### Band gap of AlIn2SbP2 (Imm2) as a function of strain along [001] under uniaxial stress

Calculations with PBE0@PBE in GPAW 26.7.0 were used to determine the strain along [001] under uniaxial stress at which the band gap of AlIn2SbP2 (Imm2) reaches 1.635 eV, within 0.007 eV. The geometries were taken from an earlier relaxation with r2SCAN. No settings other than -1, 0, +1 and +2 % were considered in the calculations.

The search is started at 0 %, where 1.598 eV is obtained. The result lies below the target. To find the direction, a second run is performed at −1 %, which yields 1.638 eV. This value lies within the tolerance, so the search was concluded after two runs. An interpolation between the runs gives about −0.93 % for exactly 1.635 eV.